Using PBEsol in GPAW 26.7.0, the work function is calculated for candidates from 15 films that contain silicon in turn until one lies within 0.050 eV of 4.884 eV. The following values of the mean nearest-neighbour distance come from earlier calculations on the candidates.

| candidate | crystal structure | film | mean nearest-neighbour distance (Å) |
|---|---|---|---|
| NiIrSi4(11-20) | R-3m | 5.9 Å | 2.33 |
| BaPtSi3(100) | I4mm | 6.6 Å | 2.61 |
| TiVSi2(100) | Immm | 3.4 Å | 2.50 |
| TiTa2Si6(001) | C222 | 6.6 Å | 2.57 |
| Co3W2Si4(111) | – | 9 Å, W at the surface | 2.31 |
| Re2SiGe(001) | P2_1 | 9.7 Å | 2.43 |
| SiC(11-20) | P3m1 | 9.3 Å | 1.74 |
| CoWSi(110) | – | 8 Å, W at the surface | 2.31 |
| NiSi2(111) | fluorite | 18.7 Å | 2.32 |
| TaSi2(001) | I4/mmm | 16.3 Å | 2.60 |
| VWSi4(010) | Cmmm | 15.6 Å | 2.53 |
| TaVSi4(0001) | – | 8 Å, Ta at the surface | 2.50 |
| SiSn3(110) | I-42d | 8.4 Å | 2.72 |
| MoSiGe(100) | I4mm | 6.5 Å | 2.56 |
| Si2GeC(11-20) | P3m1 | 8.7 Å | 2.00 |

The candidates are films that contain silicon. For such films that contain silicon, earlier results link a larger mean nearest-neighbour distance with a smaller work function in most cases. The choice relies on this link. The first calculation, for SiSn3(110), yields a work function of 4.259 eV. The result is too low, so the next candidate has a smaller mean nearest-neighbour distance: NiIrSi4(11-20), at 2.33 Å. It gives 4.916 eV. This is within the tolerance. The search ends after two runs with this crystal.